Target: a volume per atom of 12.4 Å³, within 0.5 Å³. Candidates: 15 crystals that contain phosphorus. Each is calculated in turn with PBE+D3 in GPAW.

Candidates with their known mean atomic mass:

```
candidate	structure	mean atomic mass (u)
Al2InP3	P3m1	43.62
AlGaInP3	P3m1	50.74
Si3P4	P6_3/m	29.74
GaP	zinc blende	50.35
GaP	wurtzite	50.35
InP	wurtzite	72.90
B2PN	P-6m2	16.65
GaBPN	R3m	31.38
Ga2In2SbP3	Cmm2	72.97
GaAlP2	P-4m2	39.66
Ca2PI	R-3m	59.51
AlP	wurtzite	28.98
Al3AsPN	P3m1	33.47
Al2AsP	P-4m2	39.96
InBPN	R3m	42.65
```

Earlier results for crystals that contain phosphorus suggest that a higher mean atomic mass usually comes with a larger volume per atom. The search uses this.

The first candidate is Al3AsPN, with a volume per atom of 17.7 Å³. Since the value is too high, AlP is tried next for its lower mean atomic mass of 28.98 u. It gives 20.6 Å³. Contrary to the guide, AlP moves the result away from the target. Other factors besides the mean atomic mass matter here. The search continues. Since the value is too high, B2PN is tried next for its lower mean atomic mass of 16.65 u. It gives 12.6 Å³. This crystal meets the target of 12.4 Å³, and the search ends after three runs.